This section searches 12 crystals that contain gallium for one with a band gap of 1.7 eV within 0.2 eV. Each candidate's band gap is calculated in turn with r2SCAN, using VASP 6.6.1.

Earlier calculations give the following values of volume per atom for the candidates.

```
candidate	structure	volume per atom (Å³)
GaAs	I-4m2	22.59
GaAl3N4	Pm	10.65
Ga4P3N	I-42m	17.63
Al2GaN3	Cm	10.74
GaP	I-4m2	20.24
GaInAs2	P-4m2	25.53
Ga4AsP3	P3m1	20.85
GaAl3N4	P-4m2	10.66
La3GaN4	Pm	19.01
GaSb3	Cu3Au type	25.89
GaIn2P3	P3m1	23.89
GaAs	rock salt	18.92
```

Among crystals that contain gallium, a larger volume per atom has mostly gone with a smaller band gap in earlier results. This trend is used to choose which candidate to try.

The first candidate is Ga4AsP3, whose band gap comes out at 1.4 eV. This is too low, so a crystal with a smaller volume per atom comes next: GaP, whose volume per atom is 20.24 Å³. It gives 1.6 eV. That matches the target of 1.7 eV to within tolerance, so this crystal is the one sought, found after two runs.